Finding the share of Cu replaced by Zn that gives AlCu (C2/m) a chosen lattice parameter b

We want to find the share of Cu replaced by Zn at which AlCu (C2/m) has a lattice parameter b of 4.060 Å, give or take 0.001 Å. To get there we run PET-OMAD-S calculations in UPET 0.3.1. Keep in mind that runs are possible only at 0, 6.67, 10 and 20 %, and at no other setting.

Starting at 10 %, we get 4.072 Å.

The value is above the target, and one point doesn't show us the direction. A second run at 0 % gives 4.061 Å.

This result is close enough to the target of 4.060 Å, which ends the search.